The question in this section is which of 10 crystals that contain silicon has a volume per atom of 12.5 Å³, to within 0.5 Å³. The volume per atom was calculated one candidate at a time with PET-OMAD-S in UPET.

The table below gives the mean atomic mass of every candidate, which was known beforehand.

```
candidate  structure  mean atomic mass (u)
Au4SiPbP4       Amm2                114.71
VSi5C6         P-4m2                 21.95
SnSiO4       P-42_1m                 35.13
Si5C2            R3m                 23.49
Si5Ge6Sn          Pm                 57.91
SiGe2PbN4        I-4                 54.57
SiC             R-3m                 20.05
Si3Sn3N8          R3                 39.46
SiGe7             Cm                 67.06
Nb3MoSi8        P2/m                 49.95
```

In earlier results for crystals that contain silicon, the mean atomic mass and the volume per atom mostly rise together, with a higher mean atomic mass going with a larger volume per atom, and this guided the choice. The calculation for SnSiO4, the first candidate, gives 9.9 Å³. As this is too low, a crystal with a higher mean atomic mass was needed, and Nb3MoSi8, at 49.95 u, gives 14.1 Å³. Based on a straight line through the last two results, the mean atomic mass needed is about 44.30 u. The closest remaining candidate is Si3Sn3N8 (39.46 u), giving 12.2 Å³. This lies close enough to the target of 12.5 Å³, so the search ended with this crystal after three runs.